A crystal of required ionisation energy, sought among films with (10-10) faces

Which of 11 films with (10-10) faces has an ionisation energy of 4.94 eV, within 0.10 eV? The ionisation energy is calculated for one candidate at a time with PBE+D3(BJ) in CP2K. The geometries were taken from an earlier relaxation with PBEsol.

Earlier calculations give the band gap of every candidate, as set out in the following table.

```
candidate          crystal structure                     film  band gap (eV)
Ge3Sn(10-10)                   P-3m1          3.6 Å, H-capped          1.135
ZnTe(10-10)                 wurtzite                    7.4 Å          1.816
GaAs(10-10)                 wurtzite                    6.9 Å          1.096
CdPbS2(10-10)                   R-3m                    3.5 Å          0.614
Ba3BrCl5(10-10)                    –  14 Å, Br at the surface          4.459
SiC(10-10)                    P6_3mc          5.3 Å, H-capped          3.287
BaNaBi(10-10)                  P-62m                   14.8 Å          0.369
Ba3Cl5F(10-10)                     –   14 Å, F at the surface          4.906
Al2GaInO6(10-10)               P-3m1                    5.5 Å          1.729
ZnO(10-10)                  wurtzite                    8.4 Å          1.061
AlGa3In2N6(10-10)               P31m                    9.9 Å          1.251
```

For films with (10-10) faces, earlier calculations indicate that the ionisation energy is mostly higher where the band gap is larger. The selection of candidates follows this trend.

For Ba3Cl5F(10-10), the first candidate, the ionisation energy comes out at 6.85 eV.

The result exceeds the target. The next candidate is therefore ZnTe(10-10), whose band gap is smaller at 1.816 eV, and it yields 5.13 eV.

Drawing a straight line through the two latest results gives a band gap of roughly 1.475 eV. AlGa3In2N6(10-10), with 1.251 eV, is nearest among those remaining and returns 5.41 eV.

Contrary to the rule of thumb, AlGa3In2N6(10-10) lies further from the target, which shows that the band gap is not all that counts. With the result above the target, BaNaBi(10-10) follows, having a band gap of 0.369 eV, which is smaller. Its result is 2.66 eV.

Linear estimation from the last two results points to a band gap near 1.100 eV. GaAs(10-10), whose band gap is 1.096 eV, is the closest left, and it gives 4.96 eV.

As the value meets the target of 4.94 eV within the tolerance, the search ends with this crystal.